Goal: the pressure at which ZrTaNb2N4 (R-3m) has a density of 9.877 g/cm³, within 0.020 g/cm³. Calculations with PET-OMat-S in UPET. Settings other than 0, 4, 8 and 12 GPa cannot be run.

Run 1, at 8 GPa, gives 9.742 g/cm³.

Because pressure raises the density and the current value is too low, 12 GPa is tried next. It gives 9.865 g/cm³. That meets the target of 9.877 g/cm³ within tolerance after two runs. Search complete.